Matching a wanted density of states near the Fermi level among crystals that contain tantalum

Here the question is which crystal among 11 crystals that contain tantalum reaches a density of states near the Fermi level of 0.40 states/eV per atom, within 0.02 states/eV per atom. We calculate the density of states near the Fermi level candidate by candidate with r2SCAN in the unnamed plane-wave code.

For every candidate the volume per atom is known from earlier calculations, and the table below summarises these values.

| candidate | structure | volume per atom (Å³) |
|---|---|---|
| K2TaBiO6 | P4/mmm | 13.56 |
| TiTa2N | P4/nmm | 14.13 |
| TaWMo2 | F-43m | 16.19 |
| Ta5RuW4 | P4/mmm | 16.58 |
| TaAlCoPt | P4mm | 13.79 |
| Ta5W | Cmmm | 17.64 |
| Ta2SiC | Pmm2 | 14.43 |
| TaSiC2 | R-3m | 9.76 |
| TaSi2SnC2 | P3m1 | 14.26 |
| Ta2NbCN2 | P-6m2 | 11.01 |
| Ta4W3 | R-3m | 17.56 |

Among crystals that contain tantalum, earlier results show that the density of states near the Fermi level is mostly higher when the volume per atom is larger, which gives us a sensible order in which to test the candidates. As a first candidate we take K2TaBiO6, which gives 0.15 states/eV per atom. Too low. A crystal with a larger volume per atom should bring us closer, so we try TaWMo2 with 16.19 Å³, which gives 0.41 states/eV per atom. The search among the crystals is complete, since this one meets the target of 0.40 states/eV per atom.